Task: find the pressure at which InP (zinc blende) has a volume per atom of 23.55 Å³ (tolerance 0.09 Å³). Method: PBEsol, in Quantum ESPRESSO 7.5. Given: calculations can be carried out at 0, 2, 4 and 6 GPa and at no intermediate or further setting.

Run 1 (0 GPa): 25.33 Å³. The value so far is too high. Since pressure lowers the volume per atom, the next setting is 2 GPa, on the side this indicates. It gives 24.64 Å³.

Estimate (straight line, last two runs): 5.2 GPa. Available setting closest to it: 6 GPa, with 23.50 Å³. The result lies within the tolerance around the target 23.55 Å³. The search stops after three runs.